To establish the biaxial strain in the (001) plane at which the volume per atom of CoSi2 (fluorite) equaled 12.20 Å³ to within 0.02 Å³, a series of LDA calculations was run in VASP. Only the settings -2, -1, 0, +1 and +2 % were available for the calculations.

The starting point was 0 %, with a result of 12.31 Å³. The value obtained so far was too high. Since stretching a crystal usually gives it more volume, the search moved to -2 %, which gave 12.12 Å³. A straight line through the last two runs reached the target at about -1.2 %. The nearest available setting, -1 %, gave 12.21 Å³. The result was accordingly accepted as matching the target of 12.20 Å³, and the search was stopped.